## A search over pressure for a chosen volume per atom of CoNiPt2Si2 (R3m)

For CoNiPt2Si2 (R3m), the question was at which pressure its volume per atom would equal 12.373 Å³, to within 0.050 Å³. Runs with PBEsol in VASP 6.6.1 were made to answer it. Runs could be performed only at 0, 5, 10 and 20 GPa.

The first run, at 0 GPa, gave 13.452 Å³. The value so far was too high. Since pressure lowers the volume per atom, the next run used 5 GPa, which gave 13.137 Å³. A straight line through the last two runs reached the target at about 17.1 GPa. The nearest available setting was 20 GPa, which gave 12.386 Å³. The search was therefore finished, having reached 12.373 Å³ within the tolerance.

For reference, the runs were gathered in the following table in chronological order.

```
pressure (GPa)  volume per atom (Å³)
0                             13.452
5                             13.137
20                            12.386
```